The question is which of 12 crystals that contain cadmium has a transverse speed of sound of 1.745 km/s, to within 0.040 km/s. To answer it, we calculate the transverse speed of sound candidate by candidate, using MACE-MPA-0+D3(BJ) in MACE 0.3.16.

Earlier calculations give us the volume per atom of every candidate, listed here:

| candidate | structure | volume per atom (Å³) |
|---|---|---|
| BeCd3Se2S2 | Cmm2 | 23.4 |
| CdTe2 | Pa-3 | 30.3 |
| SrCd2O3 | Immm | 15.0 |
| Al2CdTe4 | spinel | 28.8 |
| Zn3Cd2Se2S3 | R3m | 23.0 |
| Zn2Be3Cd2S7 | R3m | 18.4 |
| MgZn3CdO5 | R3m | 12.9 |
| ZnCdHg2Te4 | Pmm2 | 33.4 |
| BeCdSeS | P3m1 | 21.0 |
| MgZnCdO3 | P3m1 | 13.4 |
| Zn3Cd3Se5S | P3m1 | 25.2 |
| ZnCd4TeSe4 | R3m | 28.8 |

Here is a helpful pattern from earlier results: among crystals that contain cadmium, the transverse speed of sound mostly falls as the volume per atom rises. So we let the volume per atom guide our choice. The first candidate is Zn3Cd3Se5S, which gives 1.789 km/s. Too high. So we look for a larger volume per atom and choose Al2CdTe4, at 28.8 Å³. Its result is 1.718 km/s. This crystal meets the target of 1.745 km/s, so no more candidates need to be checked. In total the search took two runs.